# A target band gap among crystals that contain oxygen

Goal: a band gap of 1.5 eV (tolerance 0.1 eV) among 12 crystals that contain oxygen. Method: LDA in GPAW 26.7.0, one candidate per run. Earlier calculations provide the formation energy for all candidates. I list them here.

| candidate | structure | formation energy (eV/atom) |
|---|---|---|
| K3TaSb2O9 | P-3m1 | -2.30 |
| LaY5Nb2O14 | C2/m | -3.75 |
| InCuO | Cmme | -0.55 |
| MgZnO2 | R-3m | -2.33 |
| Ca2ZrTiO6 | P4/mmm | -3.45 |
| ZrTiO4 | Pmmn | -3.54 |
| LiWO3 | cubic perovskite | -2.41 |
| La2AlRuO6 | Fm-3m | -3.03 |
| CO2 | fluorite | 1.97 |
| LuBO3 | R-3c | -3.37 |
| BaCaTi2O6 | P4/mmm | -3.47 |
| AlGaIn2O6 | P-6m2 | -2.32 |

Among crystals that contain oxygen, earlier results indicate that a higher formation energy usually comes with a smaller band gap. This tells me which candidate to try.

1. My first calculation was for Ca2ZrTiO6. It gave 1.7 eV.
2. Since the value exceeds the target, I took LuBO3, whose formation energy is higher at -3.37 eV/atom. The result was 5.1 eV.
3. Contrary to the rule of thumb, LuBO3 lies further from the target. The formation energy is evidently not all that counts, and I went on with further candidates. To bring the value down, I picked CO2, with a higher formation energy (1.97 eV/atom), and got 0.0 eV.
4. To bring the value up, I picked InCuO, with a lower formation energy (-0.55 eV/atom), and got 0.0 eV.
5. The result is below the target. Next came K3TaSb2O9, with a lower formation energy of -2.30 eV/atom, which gave 1.5 eV.

This crystal is the one I was looking for.